Using SevenNet-0 in SevenNet, we calculate the elastic constant C12 of 16 crystals of three elements one by one until one comes within 8 GPa of 107 GPa. We start from the volume per atom of the candidates, which earlier calculations have already provided.

```
candidate     structure  volume per atom (Å³)
BaPbH6             R-3m                 13.80
NiCuRu             P3m1                 12.31
Ta3V2N5           P-6m2                 10.20
V10Si3Sn3         P-62m                 15.19
NaPF6               R-3                 13.70
Mn3Al3Ir2         P-6m2                 15.52
PdPtSi     half-Heusler                 15.75
K5NaTe3           P-62m                 43.70
PtGeF6             R-3m                 17.43
CoPd3Si8          Pm-3m                 15.55
MgCo7O8            P3m1                 12.24
Mg6ZnSn          P4/mmm                 21.62
NbAl2Ru           I-4m2                 15.52
Ga5InP6              R3                 21.68
Zr3HfS8           I-42m                 20.70
TiTaCo6          P4/mmm                 11.82
```

To choose among the candidates, we lean on earlier results for crystals of three elements. In those, a larger volume per atom mostly came with a lower elastic constant C12.

1. Starting with NbAl2Ru, we get 203 GPa.
2. That is too high. The next candidate, Mg6ZnSn, has a larger volume per atom (21.62 Å³) and gives 33 GPa.
3. From the last two results, a straight line suggests a volume per atom of about 18.96 Å³. Among the remaining crystals, PtGeF6 with 17.43 Å³ is closest. It gives 8 GPa.
4. For PtGeF6, the value went the wrong way despite the rule of thumb. Clearly the volume per atom does not tell the whole story, but we keep going. Since that falls short, we go for a smaller volume per atom. CoPd3Si8, with a volume per atom of 15.55 Å³, gives 113 GPa.

So this crystal matches within the tolerance, and the search stops here.